This section identifies which of 10 crystals of space group Cm reaches a minimum optical phonon frequency of 51.16 cm⁻¹ to within 4.00 cm⁻¹. Each candidate is calculated in turn with PET-MAD-S 1.6 in UPET.

The bulk modulus of each candidate is known from earlier calculations and is listed below.

| candidate | bulk modulus (GPa) |
|---|---|
| HfTiCN | 229 |
| Si2Ge2SnC | 92 |
| Al2InBi2As | 48 |
| Al3Ga2AsP4 | 76 |
| Nb3AsP2 | 164 |
| TaVCN | 271 |
| Sc3GaP4 | 72 |
| VGaSb4Se10 | 16 |
| Ga2In3As2P3 | 64 |
| Ta2Nb2CN3 | 275 |

Earlier results for crystals of space group Cm link a higher bulk modulus to a higher minimum optical phonon frequency in most cases, and the candidates are chosen accordingly.

VGaSb4Se10 is calculated first and gives a minimum optical phonon frequency of 12.57 cm⁻¹. The value is too low. We therefore turn to Al3Ga2AsP4, whose bulk modulus is higher at 76 GPa, and obtain 92.38 cm⁻¹. The linear estimate from the last two results places the target near a bulk modulus of 45 GPa. The closest remaining candidate is Al2InBi2As, at 48 GPa, which yields 41.55 cm⁻¹. A straight line through the two most recent results meets the target at a bulk modulus near 53 GPa. The nearest remaining candidate, Ga2In3As2P3 with 64 GPa, gives 53.69 cm⁻¹. The search is thus complete after four runs, with this crystal as the result.